Locating a wanted band gap among crystals that contain nitrogen

This entry searches 12 crystals that contain nitrogen for a band gap of 2.41 eV within 0.09 eV, calculating one candidate at a time by PBEsol in VASP 6.6.1.

Known beforehand is the mean atomic mass of each candidate. It is listed here.

| candidate | mean atomic mass (u) |
|---|---|
| Sc2AlGaN4 (Pmmm) | 30.3 |
| SiC2N4 (Pm) | 15.4 |
| W2SiN (P4/mmm) | 102.4 |
| Sc2InN3 (Immm) | 41.1 |
| V4Mn4N (Imm2) | 48.6 |
| YSc2In2N5 (Cmcm) | 47.8 |
| Ga2CdGeN4 (I-4) | 47.6 |
| Ru2Mo3N5 (P-6m2) | 56.0 |
| Y2ScGaN4 (P4mm) | 43.6 |
| NbW2CN2 (P3m1) | 83.4 |
| Cs2S3N2O3 (Pm) | 43.8 |
| ScAl2BN4 (P-42m) | 20.7 |

The choice is guided by a trend seen earlier for crystals that contain nitrogen. Where the mean atomic mass is higher, the band gap is mostly smaller.

For Y2ScGaN4, the first candidate, the result is 0.27 eV. Since the result lies below the target, I choose a candidate with a lower mean atomic mass. It is SiC2N4 (15.4 u), and the result is 2.38 eV. With this result the crystal matches the target, and I stop.